Target: a mean nearest-neighbour distance of 2.4390 Å (tolerance 0.0030 Å) for GaAs (zinc blende), to be reached by adjusting the biaxial strain in the (001) plane. Method PBEsol, code GPAW. No settings other than -3, -1.5, 0, +1.5 and +3 % can be run.

Run 1, at 0 %: 2.4638 Å. Stretching a crystal usually moves its atoms apart. With the value too high, -3 % is the next setting, and it yields 2.4381 Å. This is within the tolerance, and the search ends after two runs. Exactly 2.4390 Å corresponds to roughly -2.89 %, interpolated between the runs.